### Screening films with (001) faces for a target ionisation energy

This section searches 11 films with (001) faces for one with an ionisation energy of 6.14 eV, within 0.10 eV, calculating one candidate at a time with HSE06@PBE in GPAW. Before these calculations, all structures had been relaxed with PBE. Earlier calculations give the following values of band gap for the candidates.

| candidate | crystal structure | film | band gap (eV) |
|---|---|---|---|
| BaS(001) | rock salt | 12.9 Å | 3.1 |
| KI(001) | rock salt | 10.8 Å | 4.8 |
| CsBSe3(001) | P2_1/c | 6.1 Å | 2.5 |
| SnSe2(001) | Fd-3m | 11.1 Å | 0.9 |
| Ag2CO3(001) | P2_1/m | 15.0 Å | 2.1 |
| KNa2AuO2(001) | Pnnm | 4.0 Å | 2.6 |
| HfO2(001) | P2_1/c | 5.2 Å | 6.1 |
| GeO2(001) | P4_2/mnm | 5.8 Å | 4.0 |
| MgZnO2(001) | I4_1/amd | 8.6 Å | 2.9 |
| MgGeO3(001) | C2/m | 11.9 Å | 4.2 |
| LuTaO4(001) | P2/c | 10.5 Å | 5.4 |

Guiding the choice is a trend seen in earlier results for films with (001) faces: a larger band gap mostly goes with a higher ionisation energy. The first candidate is MgGeO3(001), with an ionisation energy of 8.48 eV. For Ag2CO3(001), chosen for its smaller band gap of 2.1 eV after a result that was too high, the calculation gives 7.28 eV. Since the result is too high, the next candidate has a smaller band gap. SnSe2(001), with 0.9 eV, gives 6.17 eV. That is close enough to 6.14 eV, so the search stops after three runs.